Finding the isotropic strain that gives CsPbBr3 (cubic perovskite) a target energy above the undeformed crystal

We run the unnamed code with PBEsol at several values of the isotropic strain until the energy above the undeformed crystal of CsPbBr3 (cubic perovskite) lies within 1 meV/atom of 15 meV/atom. Runs are possible only at -3, -2.4, -1.8, -1.2 and −0.6 %, and the search therefore stays within this set.

The first run, at −1.8 %, gives 8 meV/atom. So far the value is too low. We know that the energy rises as the crystal is deformed further. The next run therefore uses −3 % and returns 25 meV/atom. The target lies between the results at −3 % and −1.8 %, so we run next at −2.4 %, between them. It gives 15 meV/atom. That meets the tolerance, so no further run is needed.